At which strain along [111] under uniaxial stress does the volume per atom of Mg3ZnO4 (Pm-3m) reach 9.255 Å³, within 0.010 Å³? Calculations with LDA+U in Quantum ESPRESSO answer this. Calculations are available only at the following settings: -1.2, 0, +1.2 and +2.4 %.

The search begins at -1.2 %, where the result is 9.062 Å³. The value so far is too low. Since stretching a crystal usually gives it more volume, the next setting should lie on the side this indicates, so we try +1.2 %. It gives 9.193 Å³.

A linear estimate from the last two runs puts the target at about +2.3 %. The nearest setting we can use is +2.4 %, and it gives 9.261 Å³. With this, the target of 9.255 Å³ is met within the tolerance, and the search is complete.